## A search over the biaxial strain in the (001) plane for a target density in SnPb4Se5 (I4/mmm)

For SnPb4Se5 (I4/mmm), the task is to find the biaxial strain in the (001) plane at which the density comes to 8.44 g/cm³, give or take 0.04 g/cm³. The runs were done with PBEsol in VASP. Since the calculations can only be done at -3, -1.5, 0, +1.5 and +3 %, the question really comes down to which of these settings gets closest.

Starting at -1.5 %, the value is 8.19 g/cm³.

The current result is too low, and stretching a crystal usually lowers its density. Putting those two together, the next setting to try was -3 %. It gave 8.43 g/cm³.

This is close enough to the target of 8.44 g/cm³, and the search ends after two runs.